# Finding the biaxial strain in the (001) plane that gives ZrCuHg2 (F-43m) a chosen density

We want the density of ZrCuHg2 (F-43m) to equal 11.97 g/cm³, within 0.01 g/cm³. The setting we vary is the biaxial strain in the (001) plane. Each run is a PBE calculation in VASP 6.6.1. Keep in mind that only a few settings are available. They are 0, +1, +2 and +3 %.

Let us start with 0 %. The result is 12.00 g/cm³. The current value is too high. Here the physics helps, since stretching a crystal usually lowers its density. The next setting is therefore +1 %. It gives 11.97 g/cm³. This is within the tolerance. So the search stops here.